# Finding the biaxial strain in the (001) plane at which Co2SiO4 (spinel) reaches a target density

The aim of this numerical experiment is to find the biaxial strain in the (001) plane at which the density of Co2SiO4 (spinel) reaches 5.093 g/cm³, within 0.008 g/cm³, using SevenNet-l3i5 calculations in SevenNet. Only the settings -3, -1.5, 0, +1.5 and +3 % are admissible in the runs, which means that the search proceeds over these values alone.

We begin at 0 %, where the calculation yields 5.032 g/cm³.

As the current result is too low and stretching a crystal usually lowers its density, the search continues on the side this indicates, with -1.5 %. That run gives 5.036 g/cm³.

Since the previous step was in the right direction but too short, we proceed to -3 %, where the result is 5.088 g/cm³.

With this value inside the tolerance, the search is complete after three runs.